The question for MgSiN2 (I-42d) is at which strain along [001] under uniaxial stress its transverse strain reaches -0.601 %, within 0.060 %. We are answering it with PET-OMAD-S calculations in UPET. The available settings are -1.6, -0.8, +0.8 and +1.6 %, and nothing in between can be run.

At -0.8 %, the starting point, the result is 0.280 %. So far the result is too high. Since a crystal that is stretched in one direction usually shrinks across it, we moved to +1.6 % next, and that gave -0.614 %.

With -0.614 % at +1.6 %, the target of -0.601 % is met, and we stop there after two runs. An interpolation between the runs puts the setting for exactly -0.601 % at about +1.565 %.